# A crystal with a chosen minimum direct gap among crystals that contain cadmium

I ask which of 14 crystals that contain cadmium has a minimum direct gap of 2.2 eV, within 0.1 eV, and calculate the minimum direct gap for one candidate at a time with GLLB-SC in GPAW 26.7.0. Before these calculations I relaxed the crystal structures with a different method, HSE06. I list the candidates with their mean atomic mass, which is known in advance.

```
candidate     structure  mean atomic mass (u)
Cd4SiGeO8          P2/m                 48.45
GaCd2CuS4         I-42m                 60.79
CdS            wurtzite                 72.23
CdP2             Pna2_1                 58.12
CdTe           wurtzite                120.00
CdPb2SeS2         P-3m1                111.65
MgCdS2             P3m1                 50.21
CdGeP2            I-42d                 61.75
CdSiP2            I-42d                 50.61
MgCd2HgSe4        I-42m                 95.70
Mg3CdTe4          P-43m                 86.97
CdSe        zinc blende                 95.69
Mg2ZnCdTe4           Cm                 92.10
CdTe        zinc blende                120.00
```

Earlier results for crystals that contain cadmium show that those with a higher mean atomic mass mostly have a smaller minimum direct gap, and I use this to guide the choice. Beginning with CdGeP2, I get 1.6 eV. Since the result lies below the target, I choose a candidate with a lower mean atomic mass. It is MgCdS2 (50.21 u), and the result is 3.6 eV. From the last two results, a straight line points to a mean atomic mass of about 58.29 u. I take CdP2, whose mean atomic mass of 58.12 u is the closest remaining, and get 2.7 eV. The linear estimate through the last two points is a mean atomic mass of 62.51 u. The nearest candidate still open is GaCd2CuS4, with 60.79 u. The result is 2.0 eV. After four runs, I have not found a suitable crystal. The results and the search rule place the mean atomic mass of the wanted crystal between 58.12 u and 60.79 u, and no candidate left untried lies in that interval. The nearest value I obtained was 2.0 eV, for GaCd2CuS4.